Which of 15 crystals that contain selenium has a minimum direct gap of 1.85 eV, within 0.09 eV? The minimum direct gap is calculated for one candidate at a time, with LDA in SIESTA. Before the calculations, all structures were relaxed with PBEsol. Each candidate's mean atomic mass is known beforehand, as listed below.

<table>
<tr><th>candidate</th><th>structure</th><th>mean atomic mass (u)</th></tr>
<tr><td>Pb6SeS5</td><td>P-3m1</td><td>123.5</td></tr>
<tr><td>TiSe2O6</td><td>P2_1/c</td><td>33.5</td></tr>
<tr><td>Li2CdSiSe4</td><td>I-4</td><td>58.8</td></tr>
<tr><td>Pb5SeS4</td><td>R-3m</td><td>124.3</td></tr>
<tr><td>Cs2Pt3Se2S2</td><td>Fmm2</td><td>119.2</td></tr>
<tr><td>Zn3BeSeS3</td><td>R3m</td><td>47.5</td></tr>
<tr><td>Mg3Zn2Se2S3</td><td>R3m</td><td>45.8</td></tr>
<tr><td>ZnCdSe2</td><td>P3m1</td><td>83.9</td></tr>
<tr><td>MgZn3Te2Se2</td><td>P3m1</td><td>79.2</td></tr>
<tr><td>K5AgSe3</td><td>P-62m</td><td>60.0</td></tr>
<tr><td>Mn2CuBiSe4</td><td>Cm</td><td>87.3</td></tr>
<tr><td>CaPb3Se2S2</td><td>P4/mmm</td><td>110.5</td></tr>
<tr><td>GeSe</td><td>R3m</td><td>75.8</td></tr>
<tr><td>Ba2YInSe5</td><td>Cmc2_1</td><td>97.0</td></tr>
<tr><td>CdPb2Se3</td><td>P-3m1</td><td>127.3</td></tr>
</table>

In crystals that contain selenium, the mean atomic mass and the minimum direct gap mostly move in opposite directions, as earlier results show. Those with a higher mean atomic mass thus tend to have a smaller minimum direct gap. This guided the search.

The first candidate is Li2CdSiSe4. Its minimum direct gap is 2.46 eV.

This lies above the target. A higher mean atomic mass is needed. ZnCdSe2 has 83.9 u and gives 0.68 eV.

A straight line through the last two results puts the target at a mean atomic mass of about 67.4 u. Of the remaining candidates, K5AgSe3 comes nearest, with 60.0 u. It gives 1.02 eV.

Of the values computed in three runs, the one for Li2CdSiSe4 (2.46 eV) came closest. By those results and the search rule, the wanted crystal should have a mean atomic mass between 58.8 u and 60.0 u. No untried candidate falls there, so the search ends without a result.